# Picking a crystal by electron affinity from films that contain tellurium

Aim: find which of 15 films that contain tellurium reaches an electron affinity of 3.007 eV, give or take 0.050 eV. Method HSE06@PBE, program GPAW, one crystal at a time. Before these calculations I had relaxed all crystal structures with r2SCAN. For each candidate the band gap is already known from earlier calculations, as follows.

```
candidate          crystal structure    film  band gap (eV)
Ge2TeSe(010)                      Cm   6.1 Å            1.2
InTlTe2(101)                  I4/mcm  10.9 Å            1.4
MgCdHgTe3(010)                  Imm2   9.2 Å            2.0
Pb4TeSe2S(001)                  C2/m  21.3 Å            1.0
Cd2HgTe2S(010)                  Imm2   8.9 Å            1.4
AgInTe2(110)                   I-42d   9.1 Å            1.8
MgZnTe2(11-20)                  P3m1   6.6 Å            3.0
Rb2TeCl6(111)                  Fm-3m  18.3 Å            3.4
MgHgTe2(11-20)                   R3m   9.2 Å            2.0
ZnBeHgTe3(010)                    Cm   8.5 Å            2.3
Zn4TeSe2S(100)                 I-42m   8.5 Å            1.2
MgPb2Te2Se(110)                 I4mm   9.4 Å            1.2
GeSn2Te2Se(11-20)               P3m1   4.3 Å            1.4
BeCd4Te3Se2(010)                  Cm   4.3 Å            2.9
Cs2Te3(110)                   Cmc2_1   6.9 Å            1.9
```

In earlier results for films that contain tellurium, band gaps and electron affinities mostly move in opposite directions, a larger band gap with a smaller electron affinity. That guides which candidate I try.

I start with MgPb2Te2Se(110): 3.575 eV. The result is too high. Next is MgCdHgTe3(010), with a band gap of 2.0 eV, which is larger. It gives 3.743 eV. Against the rule of thumb, MgCdHgTe3(010) takes me further from the target. The band gap alone does not decide it, and I go on. Since the value is too high, I pick MgZnTe2(11-20), whose band gap is larger at 3.0 eV. Result: 3.031 eV. This is the crystal I was looking for, and the search ends after three runs.